The aim is to find the share of Cl replaced by Br that brings the lattice parameter c of YTaCl8 (P2) to 6.320 Å, within 0.020 Å. We answer this with PBE+D3(BJ) in GPAW. The available settings are limited to 0, 37.5, 50, 87.5 and 100 %.

At 87.5 %, the first calculation yields 6.500 Å. This is too high, and a single run does not show which way to go, so we add a run at 37.5 %. It gives 6.311 Å. The search therefore ends after two runs, since the result falls within the tolerance.